Which of 12 crystals of space group P2_1/c has a volume per atom of 19.58 Å³, within 0.30 Å³? This is found by calculations with PBE in VASP, one candidate at a time. The mean atomic mass is already known for each candidate. It is listed below.

```
candidate  mean atomic mass (u)
ZnCuS4                     42.9
LaTaO4                     64.0
Ca2VInO6                   34.2
SnSe2O6                    41.4
CoPd4C                     82.8
GeTe2O6                    47.1
HgP2                       87.5
Ba2Bi2O5                   85.8
LiCoF4                     23.6
La2LuYO6                   63.8
La2Ni3Si2                  72.9
K2Li3GaO4                  23.3
```

It has been found for crystals of space group P2_1/c that, where the mean atomic mass is higher, the volume per atom is mostly larger as well. This guides the search.

For LaTaO4, taken first, a volume per atom of 13.95 Å³ is found. This is too low. So a crystal with a higher mean atomic mass is taken next: HgP2, with 87.5 u. It gives 24.00 Å³. The target is placed at a mean atomic mass of about 77.2 u by a straight line. The nearest candidate left is La2Ni3Si2, with 72.9 u. It gives 18.61 Å³. A linear estimate points to a mean atomic mass of about 75.5 u. Among the remaining crystals, CoPd4C is closest (82.8 u). For it, 13.41 Å³ is found. The result for CoPd4C does not follow the rule of thumb. It is further from the target. More than the mean atomic mass must matter. The search continues. Being below the target, this calls for a higher mean atomic mass. Ba2Bi2O5, at 85.8 u, gives 19.73 Å³. This crystal meets the requirement. The search is finished after five runs.